The volume per atom of SiSn (Pmma) is to reach 27.97 Å³, within 0.05 Å³, by a suitable choice of biaxial strain in the (001) plane. Calculations with PBE in VASP 6.6.1 find it. Runs are possible only at -1.5, -0.75, 0, +0.75 and +1.5 %.

The first run, at 0 %, gives 27.69 Å³. So far the result is too low, and stretching a crystal usually gives it more volume. This points to +0.75 %, which gives 27.94 Å³. Close enough to 27.97 Å³, within the tolerance. Done.